Out of 14 crystals that contain zinc, which one has a formation energy of -1.437 eV/atom, within 0.090 eV/atom? We calculate formation energy one candidate at a time with r2SCAN in GPAW.

What we do know up front is the mean atomic mass of every candidate:

| candidate | structure | mean atomic mass (u) |
|---|---|---|
| Zn2CdSe3 | P6_3mc | 80.0 |
| Ca3ZnO4 | P-6m2 | 31.2 |
| K6ZnTe4 | P6_3mc | 73.7 |
| ZnPb3SeS3 | Pm | 107.8 |
| Mg3Zn2CdTe6 | Cm | 90.1 |
| HfZn4SiO8 | I-4 | 42.6 |
| Zn2BeSe2S | P3m1 | 55.0 |
| Mg3ZnSi2Sn2O12 | P1 | 31.2 |
| Mg3Zn2Cd3S8 | C2/m | 49.8 |
| ZnCl2 | Pna2_1 | 45.4 |
| ZnGeAs2 | P-4m2 | 72.0 |
| Zn2PBr | P-6m2 | 60.4 |
| KZn2Ga | F-43m | 59.9 |
| ZnSn3S4 | P3m1 | 68.7 |

In crystals that contain zinc, the trend from earlier results is that the formation energy is mostly higher where the mean atomic mass is higher. We'll let that guide the choice. Starting with ZnPb3SeS3, the result is -0.590 eV/atom. Too high. Next is Mg3Zn2CdTe6, whose mean atomic mass is lower at 90.1 u, and it gives -0.798 eV/atom. Since the result is above the target, we pick K6ZnTe4 with its lower mean atomic mass of 73.7 u. That gives -1.152 eV/atom. Fitting a straight line through the last two results, we'd want a mean atomic mass of roughly 60.5 u. Zn2PBr comes closest among the rest at 60.4 u. It gives -0.211 eV/atom. So Zn2PBr took us further from the target, even though mean atomic mass said otherwise. Mean atomic mass is only a rough guide, and the search continues. Since the result is above the target, we pick Ca3ZnO4 with its lower mean atomic mass of 31.2 u. That gives -2.633 eV/atom. From a straight line through the last two results, the target sits at about 45.6 u in mean atomic mass. Nearest of the remaining candidates is ZnCl2 (45.4 u), which gives -1.380 eV/atom. That matches the target of -1.437 eV/atom within the tolerance, so this crystal is the one we wanted.